At which pressure does the Fermi velocity of Ru (hcp) come to 7.19 ×10⁵ m/s, to within 0.01 ×10⁵ m/s? Calculations with PBEsol in GPAW are used to find out. Settings other than 0, 2.5, 5, 7.5 and 10 GPa cannot be run.

At 10 GPa, the calculated value is 7.25 ×10⁵ m/s.

Because the first run was made at an end setting and gave a value above the target, the search can continue on one side only. The next run uses 5 GPa and gives 7.13 ×10⁵ m/s.

A straight line through the last two points meets the target at about 7.5 GPa, so the next run is at 7.5 GPa, the nearest available setting. It gives 7.19 ×10⁵ m/s.

The deviation from the target is within the tolerance, which ends the search.